A search among crystals that contain aluminium for a prescribed band gap

Sequential LDA calculations in ABINIT are used to identify, among 10 crystals that contain aluminium, a crystal with a band gap of 0.995 eV within 0.090 eV. For each candidate, the mean nearest-neighbour distance is available from earlier calculations and is given in the table below.

```
candidate  structure  mean nearest-neighbour distance (Å)
AlMo            Cmmm                                2.657
Al4SbAs3       I-42m                                2.462
ZnAl2Se4         I-4                                2.391
AlGaCdS4         I-4                                2.285
AlGa2P3         P3m1                                2.336
Al2CuAg          R3m                                2.583
Al2NiRh      Heusler                                2.512
GaAlSb2        P-4m2                                2.628
Al2Ir         P4/mmm                                2.524
Al2BAsP2       I-4m2                                2.211
```

Previous results for crystals that contain aluminium establish a tendency for the band gap to be smaller where the mean nearest-neighbour distance is larger. The search makes use of this. The first candidate, GaAlSb2, gives a band gap of 0.412 eV. The result is too low. Next is a crystal with a smaller mean nearest-neighbour distance: Al2Ir, with 2.524 Å. It gives 0.000 eV. The value for Al2Ir does not follow the expected dependence on mean nearest-neighbour distance. The search proceeds with the remaining candidates. Since the value fell short of the target, the next candidate was chosen with a smaller mean nearest-neighbour distance. The calculation for ZnAl2Se4 (2.391 Å) yielded 2.208 eV. The last two points, taken as linear, give a mean nearest-neighbour distance of about 2.464 Å for the target. The nearest remaining candidate, Al4SbAs3 with 2.462 Å, gives 1.033 eV. This crystal is therefore identified as the one sought, and no further candidates are examined.